This entry seeks the pressure at which TaNbC2 (P4/mmm) has a lattice parameter a of 3.1281 Å. A deviation of 0.0010 Å is accepted. The runs use PBEsol in VASP. Each run must use one of the settings 0, 2.5, 5 and 10 GPa.

At 0 GPa the result is 3.1439 Å. The value so far is too high. It is known that pressure usually shortens the lattice parameters. The next setting is chosen on the side this points to. That setting is 5 GPa. It gives 3.1286 Å. This value counts as a match for the target of 3.1281 Å. The search ends here.